At what biaxial strain in the (0001) plane does the strain normal to the plane of HfSn4Se10 (P-3m1) come to 0.644 %, within 0.100 %? This is settled by calculations with VASP using rev-vdW-DF2. In practice this question can only be addressed at -1.5, -0.75, +0.75 and +1.5 %, since these are the only settings at which runs are possible.

The search begins at +0.75 %, where the result is -0.714 %.

The result so far was too low, and since a crystal that is stretched in a plane usually gets thinner across it, the next run used -0.75 %, which gave 0.672 %. This lies within the tolerance, and the search ended there.